Calculations with PBE in the unnamed plane-wave code were used to find at which pressure the lattice parameter c of Zn2GeSnN4 (Pc) came to 8.4607 Å, within 0.0070 Å. At no setting other than 0, 2.5, 5 and 7.5 GPa was a run possible.

The first run, at 2.5 GPa, gave 8.5018 Å. The result up to this point was too high. Because pressure usually shortens the lattice parameters, the setting was changed to 7.5 GPa. This gave 8.4165 Å.

The straight line through the two most recent results crossed the target near 4.9 GPa. At 5 GPa, the nearest available setting, the result was 8.4577 Å. This met the tolerance, and the search stopped after three runs.